At what biaxial strain in the (001) plane does the volume per atom of HfO2 (P2_1/c) come to 11.200 Å³, within 0.010 Å³? To answer this, we carried out PBEsol calculations with VASP 6.6.1. Runs could be performed only at -2.25, -1.5, -0.75 and 0 %.

We started at -1.5 %, which gives 11.109 Å³.

Our value is too low. We know that stretching a crystal usually gives it more volume, so the next setting to try is 0 %, and it yields 11.284 Å³.

The linear estimate based on the last two runs is about -0.72 %. At -0.75 %, the nearest setting available, the result is 11.195 Å³.

The result falls within the tolerance, which completes the search after three runs.